For HfWO4 (P4/mmm), the biaxial strain in the (110) plane giving a density of 10.7 g/cm³, to within 0.1 g/cm³, was sought through a series of calculations with PBE in SIESTA. The runs were restricted to the following settings: 0, +1, +2 and +3 %.

A first calculation at 0 % yielded 11.2 g/cm³. It was known that stretching a crystal usually lowers its density. As the value was too high, +2 % was chosen next, and it gave 10.9 g/cm³. From the last two runs, a linear estimate placed the target at roughly +3.3 %. The nearest setting available was +3 %, which gave 10.7 g/cm³. This was within the tolerance, and the search ended.